**Effective hole mass across crystals that contain nitrogen: progress toward a match**

Our aim was to identify, among 11 crystals that contain nitrogen, a crystal with an effective hole mass of 1.609 mₑ to within 0.050 mₑ. Each candidate's effective hole mass was calculated in turn with AM05 in VASP. Structural relaxation had already been carried out with PBE before these values were calculated.

Previous calculations provide the minimum direct gap for all candidates, which are summarised in the table that follows.

\begin{tabular}{lr}
\hline
candidate & minimum direct gap (eV) \\
\hline
Ti5SiN8 (I-4) & 1.238 \\
Ge2N2O (Cmc2\_1) & 2.672 \\
Y3In2N5 (R-3m) & 1.669 \\
ScInN2 (R-3m) & 2.306 \\
Ti3N2O3 (Cmc2\_1) & 1.794 \\
YScInN3 (I4mm) & 0.621 \\
Si2GeN4 (R3m) & 2.516 \\
Si2GeN4 (Pm) & 3.475 \\
YGa4N5 (Immm) & 0.525 \\
Lu2Si3N4O3 (P-42\_1m) & 3.256 \\
ScAl2In3N6 (P31m) & 1.265 \\
\hline
\end{tabular}

Within crystals that contain nitrogen, earlier results show the minimum direct gap and the effective hole mass rising together for the most part, with a larger minimum direct gap mostly meaning a larger effective hole mass, and this informed the order of the search.

The search opened with Ge2N2O, which gave 1.545 mₑ. With the value below the target, we moved to Lu2Si3N4O3, whose minimum direct gap of 3.256 eV is larger, and found 1.605 mₑ. That matches the target of 1.609 mₑ, and the search was complete.